**Which pressure gives MgTiO3 (R-3c) the desired density**

Target: a density of 4.13 g/cm³ for MgTiO3 (R-3c), within 0.01 g/cm³. Setting: pressure. Method: PBEsol in Quantum ESPRESSO. Calculations are available only at 0, 3, 6 and 12 GPa.

A first run at 0 GPa yields 3.92 g/cm³. The value so far is too low. Since pressure raises the density, the next run uses 6 GPa. It gives 4.03 g/cm³. A straight line through the last two points meets the target near 11.5 GPa. We take 12 GPa, the nearest setting, which gives 4.14 g/cm³. The tolerance is met, and the search ends here.